I tried to determine the pressure at which HfTiSe4 (P-4m2) reaches a density of 7.31 g/cm³, allowing a deviation of 0.02 g/cm³. All runs were done with PBEsol in GPAW. Runs were possible only at 0, 2, 4 and 6 GPa, so I had to choose from these values.

I began with a run at 2 GPa, which gave 7.03 g/cm³.
The value so far was too low. Since pressure raises the density, I moved to 4 GPa, which gave 7.17 g/cm³.
I drew a straight line through my last two results, which crosses the target near 6.0 GPa. The nearest setting available was 6 GPa, giving 7.31 g/cm³.
Because this result is within the tolerance of the target, I did not need any further runs.